### Searching crystals that contain aluminium for a target maximum zone-centre phonon frequency without LO shift

Goal: find which of 11 crystals that contain aluminium comes to a maximum zone-centre phonon frequency without LO shift of 639 cm⁻¹, within 20 cm⁻¹. I ran MACE-MPA-0 in MACE, one candidate after another.

The table below gives the mean nearest-neighbour distance of each candidate, taken from earlier calculations.

| candidate | structure | mean nearest-neighbour distance (Å) |
|---|---|---|
| Al2InSb3 | Imm2 | 2.707 |
| TaNbAl2O8 | I-4 | 1.837 |
| Al5Ag | P2/m | 2.836 |
| Al3Rh2 | P-3m1 | 2.524 |
| Sc2AlInN4 | P-4m2 | 2.049 |
| Al2InSb2As | Cm | 2.588 |
| LiAlIr4O8 | F-43m | 1.962 |
| LaYAl2O6 | Imm2 | 2.001 |
| LaY2AlO6 | P3m1 | 2.202 |
| Al4CuRh | P4/mmm | 2.532 |
| Al3GaIn3P7 | R3m | 2.441 |

Earlier results for crystals that contain aluminium show that those with a larger mean nearest-neighbour distance mostly have a lower maximum zone-centre phonon frequency without LO shift. I used this to guide the choice.

For Al4CuRh, the first one I calculated, the maximum zone-centre phonon frequency without LO shift is 346 cm⁻¹.

To bring the value up I chose LaYAl2O6, with a smaller mean nearest-neighbour distance (2.001 Å). It gives 725 cm⁻¹.

Drawing a straight line through the last two results points to a mean nearest-neighbour distance near 2.121 Å. I ran Sc2AlInN4, with 2.049 Å, and got 658 cm⁻¹.

This crystal fits the target within the tolerance, and I stopped the search after three runs.